We're looking among 9 crystals that contain selenium for one with an effective hole mass of 1.137 mₑ, give or take 0.030 mₑ. Each candidate is calculated with LAK in VASP, one after the other. One thing to keep in mind: the structures were relaxed beforehand with a different method, r2SCAN. Each candidate's band gap is already known from earlier calculations, and the table shows them.

| candidate | structure | band gap (eV) |
|---|---|---|
| MgZnSe2 | Cm | 3.04 |
| HfSe2 | Pca2_1 | 1.33 |
| MnSe2O6 | P2_1/c | 2.03 |
| Mg3Zn5Se8 | Pm | 2.77 |
| Zn2CdSe3 | Cmc2_1 | 1.99 |
| Au3AsSe3 | R3c | 1.54 |
| MgCd4HgSe3S3 | Cm | 1.46 |
| MgCd4HgSe6 | Cm | 1.29 |
| Zn8Te7Se | Pmm2 | 1.79 |

The choice is guided by earlier results for crystals that contain selenium, in which a larger band gap mostly came with a larger effective hole mass. First we calculate HfSe2. The result is 0.312 mₑ. We're under the target, so the next candidate should have a larger band gap. MnSe2O6 has 2.03 eV, and it comes out at 2.724 mₑ. A straight line through the last two results puts the target at a band gap of about 1.57 eV. Of the crystals left, Au3AsSe3 comes nearest with 1.54 eV, and it gives 1.129 mₑ. Since the result is within the tolerance of the target value, this is the crystal we wanted.